It is to be determined at which pressure the change in volume per atom of SiGe8C7 (P3m1) is -2.30 %, with a tolerance of 0.08 %. LDA calculations in CP2K 2026.2 are used for this. Calculations can be carried out only at the following settings: 0.5, 1, 1.5 and 2 GPa.

A first run was made at 1 GPa, giving -1.24 %.

As the value is too high and the direction could not yet be judged, a second run was carried out at 2 GPa. A value of -2.31 % was obtained.

The value is accepted, since it falls within the tolerance of the target. The search ends after two runs.

The setting that would give exactly -2.30 % is estimated at about 1.991 GPa by interpolation between the runs.